The aim was a density of 5.609 g/cm³ for LiInO2 (I4_1/amd), within 0.010 g/cm³, by adjusting the biaxial strain in the (100) plane. All runs were PBEsol calculations in VASP 6.6.1. The calculations can only be run at 0, +1.2, +2.4 and +3.6 %.

At 0 %, the starting point, the result was 5.852 g/cm³. Because stretching a crystal usually lowers its density, a value that is too high tells you which side of the range to search. I therefore went to +2.4 % and got 5.693 g/cm³. Drawing a straight line through the last two results gives about +3.7 % for the target. The closest setting I could use was +3.6 %, and there the result was 5.611 g/cm³. That falls within the tolerance, so no further runs were needed.

In case it's useful, here is the full set of runs, in the order they were done.

```
strain (%)  density (g/cm³)
0                     5.852
2.4                   5.693
3.6                   5.611
```